Finding the pressure that gives LiGa2Pd (Heusler) a chosen volume per atom

Using LDA in GPAW, we look for the pressure that brings the volume per atom of LiGa2Pd (Heusler) to 12.33 Å³, within 0.07 Å³. The runs can only be made at the following settings: 0, 5, 10 and 15 GPa.

The first run, at 0 GPa, gives 13.63 Å³. At this point the value is too high. It is known that pressure lowers the volume per atom, so the search moves to 5 GPa. The result there is 13.10 Å³. The last two runs define a straight line, which crosses the target at about 12.3 GPa. At 10 GPa, the nearest available setting, the result is 12.67 Å³. If we draw a straight line through the last two results, it meets the target at roughly 14.0 GPa. We use the closest setting, 15 GPa, and obtain 12.30 Å³. This meets the tolerance, and the search finishes.